# Finding the share of Mo replaced by W that gives Mo (bcc) the wanted Debye temperature

The goal is a Debye temperature of 393 K for Mo (bcc), within 4 K. We vary the share of Mo replaced by W and calculate each setting with PBEsol in the unnamed code. Only 0, 25, 50, 75 and 100 % are available as settings for the runs.

Starting at 25 %, we obtain 429 K. Since the value is too high and one point gives no direction, we add a run at 50 %, which yields 410 K.

A straight line through the last two runs reaches the target at about 72 %. The nearest available setting is 75 %, which gives 391 K. This lies within the tolerance, so the search stops here after three runs.